Goal: a band gap of 4.7 eV (tolerance 0.2 eV) among 13 crystals that contain aluminium. Method: r2SCAN in the unnamed code, one candidate per run.

The formation energy of each candidate is known from earlier calculations and is listed below.

```json
[
  {"candidate": "NaAlTe2 (I-42d)", "formation energy (eV/atom)": -0.839},
  {"candidate": "LiAlGa (P6_3/mmc)", "formation energy (eV/atom)": -0.170},
  {"candidate": "AlCuAu2 (I-4m2)", "formation energy (eV/atom)": -0.246},
  {"candidate": "AlIn4As5 (R3m)", "formation energy (eV/atom)": -0.420},
  {"candidate": "Al3In3Sb2AsP3 (Aem2)", "formation energy (eV/atom)": -0.406},
  {"candidate": "TiNbAlC (P6_3mc)", "formation energy (eV/atom)": -0.755},
  {"candidate": "AlInSbAs (Pm)", "formation energy (eV/atom)": -0.344},
  {"candidate": "Al7Ag (Fm-3m)", "formation energy (eV/atom)": 0.022},
  {"candidate": "MgZnAl2Ga2O8 (Imm2)", "formation energy (eV/atom)": -2.629},
  {"candidate": "LuScAl2O6 (P-3m1)", "formation energy (eV/atom)": -3.544},
  {"candidate": "Zr3Al (Cu3Au type)", "formation energy (eV/atom)": -0.322},
  {"candidate": "AlGa2InP4 (Pm)", "formation energy (eV/atom)": -0.517},
  {"candidate": "Al2W3Mo3 (R32)", "formation energy (eV/atom)": -0.173}
]
```

Among crystals that contain aluminium, earlier results indicate that a higher formation energy usually comes with a smaller band gap. This tells me which candidate to try.

I started with AlInSbAs and obtained 0.5 eV. To bring the value up, I picked MgZnAl2Ga2O8, with a lower formation energy (-2.629 eV/atom), and got 4.3 eV. Since the value falls short of the target, I took LuScAl2O6, whose formation energy is lower at -3.544 eV/atom. The result was 4.6 eV. That matches the target of 4.7 eV within the tolerance, so this is the crystal I was after.